The question is at which share of Al replaced by Ga the lattice parameter a of Al2PtRu (Heusler) reaches 6.010 Å, within 0.001 Å. I answered it with PBEsol calculations in VASP 6.6.1. For this one, runs can be done at 0, 6.25, 12.5 and 25 % and nowhere in between.

The run at 0 % is the starting point, and it yields 5.996 Å. Since the opening run sat at an extreme of the available settings and fell short, there is only one direction left to go. The next choice is therefore 6.25 %, which gives 5.999 Å. The linear estimate through the last two runs is about 29.2 %. Running the nearest setting, 25 %, gives 6.010 Å. That is within the tolerance, so the search stops here.